## Dependence of the volume per atom of Bi2Se3 (R-3m) on biaxial strain in the (0001) plane

This experiment determines, with PBE+D3(BJ) in VASP 6.6.1, the biaxial strain in the (0001) plane at which Bi2Se3 (R-3m) has a volume per atom within 0.05 Å³ of 27.91 Å³. Only the settings -2, -1, 0, +1 and +2 % are available for the calculations.

The first run is made at -2 % and gives 27.67 Å³.

At this stage the result is too low, and stretching a crystal usually gives it more volume. Setting -1 % is therefore run next. It gives 27.93 Å³. The result agrees with the target of 27.91 Å³ to within the tolerance, so the search is complete after two runs.